**Selection from crystals that contain magnesium by Debye temperature**

Which of 12 crystals that contain magnesium has a Debye temperature of 342.8 K, within 20.0 K? The Debye temperature is calculated for one candidate at a time with SevenNet-l3i5 in SevenNet.

Candidates and their mean nearest-neighbour distance, from prior calculations:

| candidate | structure | mean nearest-neighbour distance (Å) |
|---|---|---|
| Mg4MnS5 | P3m1 | 2.4459 |
| MgAl4SnO8 | C2/m | 1.9055 |
| MgGeAs2 | Pna2_1 | 2.5022 |
| Mg2Cd2SeS3 | Cm | 2.5135 |
| MgZn2SiO5 | P4/nmm | 1.8202 |
| Mg4VO5 | I4/m | 2.1168 |
| MgTiSnO5 | Cmc2_1 | 1.9643 |
| Mg4Zr2SiGeN8 | P1 | 1.9421 |
| MgSc4ZnO8 | F-43m | 2.0678 |
| Mg5TeSe2S2 | Imm2 | 2.5378 |
| MgScGaO4 | R3m | 1.9909 |
| MgZn2Cd3Te6 | P31m | 2.7618 |

In earlier results for crystals that contain magnesium, the Debye temperature is mostly lower when the mean nearest-neighbour distance is larger. This is used to choose the next candidate. The search starts with MgGeAs2, which gives 234.6 K. This is too low, so the next candidate has a smaller mean nearest-neighbour distance: Mg4VO5, with 2.1168 Å. It gives 724.3 K. A straight line through the last two results puts the target at a mean nearest-neighbour distance of about 2.4170 Å. Of the remaining candidates, Mg4MnS5 comes nearest, with 2.4459 Å. It gives 333.8 K. This is the crystal sought, and the search ends.